Finding the biaxial strain in the (001) plane at which ZrHfTi2O8 (I-4) reaches a target density

Exercise: at which biaxial strain in the (001) plane does the density of ZrHfTi2O8 (I-4) reach 6.19 g/cm³, within 0.01 g/cm³? Calculations with PBE in VASP answer this. The search is restricted to 0, +0.5, +1 and +1.5 %, since no other settings can be run.

A first run at 0 % yields 6.26 g/cm³. The value is too high. We know that stretching a crystal usually lowers its density, so +1 % is the setting to try, and it yields 6.19 g/cm³. This lies within the tolerance, so the search ends after two runs.